This memo tracks a search on WO3 (P6/mmm). The pressure is varied until the change in volume per atom is -6.9 % within 0.3 %. All runs use PBEsol in Quantum ESPRESSO. Runs are possible at 5, 10, 15 and 20 GPa only.

The first run is at 10 GPa. It gives -4.9 %. That is too high. One run does not show which way to go, so a second run is made at 20 GPa. It gives -9.0 %. A linear estimate puts the target near 14.9 GPa. The run at 15 GPa, the nearest available, gives -7.0 %. The result is close enough to -6.9 %. The search ends here, after three runs.

The runs above are summarized in the table below, oldest first.

```
pressure (GPa)  change in volume (%)
10                              -4.9
20                              -9.0
15                              -7.0
```